## Crystals of space group R3m that contain arsenic: selection by estimated Vickers hardness

Which of 12 crystals of space group R3m that contain arsenic has an estimated Vickers hardness of 4.98 GPa, within 0.10 GPa? The estimated Vickers hardness is calculated for one candidate at a time with PBEsol in VASP 6.6.1.

The table below lists the formation energy for each candidate, taken from earlier calculations.

| candidate | formation energy (eV/atom) |
|---|---|
| Al3GaSbAs3 | −0.30 |
| In5As2P3 | −0.19 |
| Al3In2As2P3 | −0.37 |
| AlGa4AsP4 | −0.41 |
| Al5SbAs4 | −0.34 |
| Ga5As4P | −0.33 |
| In4AsP3 | −0.20 |
| Al2SbAs | −0.23 |
| Al4AsP3 | −0.53 |
| Al3In2As5 | −0.32 |
| B5As2P3 | −0.25 |
| Ga4AsP3 | −0.37 |

The choice is guided by earlier results for crystals of space group R3m that contain arsenic, in which a higher formation energy is mostly accompanied by a lower estimated Vickers hardness.

The first candidate is Ga4AsP3, with an estimated Vickers hardness of 7.66 GPa. With the result above the target, Al3In2As5 follows, having a formation energy of −0.32 eV/atom, which is higher. Its result is 5.04 GPa. As the value meets the target of 4.98 GPa within the tolerance, the search ends with this crystal.